Which pressure gives La2SO2 (P-3m1) a mean nearest-neighbour distance of 2.498 Å, within 0.002 Å? Runs with PBEsol in Quantum ESPRESSO 7.5 settle it. The available settings are 0, 2, 4, 6 and 8 GPa, and no others.

The run at 6 GPa comes first and returns 2.486 Å. So far the result is too low, and pressure usually brings the atoms closer together. The search therefore moves to 2 GPa and obtains 2.512 Å. A straight line through the last two results points to roughly 4.2 GPa. We take 4 GPa, the nearest setting available, and get 2.499 Å. That meets the target 2.498 Å within the tolerance. Search complete after three runs.